### B2PN (single layer): the strain along a shortest lattice vector under uniaxial stress that gives a chosen electron affinity

Goal: the strain along a shortest lattice vector under uniaxial stress at which the electron affinity of B2PN (single layer) reaches 2.75 eV, within 0.01 eV. Calculations use HSE06 in VASP. The input structures had been relaxed with PBE first. The choice is limited to -1.6, -0.8, 0, +0.8 and +1.6 %. Runs at other settings are not possible.

Starting point: +0.8 %. Result: 2.80 eV. The value lies above the target. A second run at 0 % should show the direction. It gives 2.77 eV.

Drawing a straight line through the two latest runs points to about -0.53 %. So the next run is at -0.8 %, which gives 2.75 eV. This lies within the tolerance. The search ends.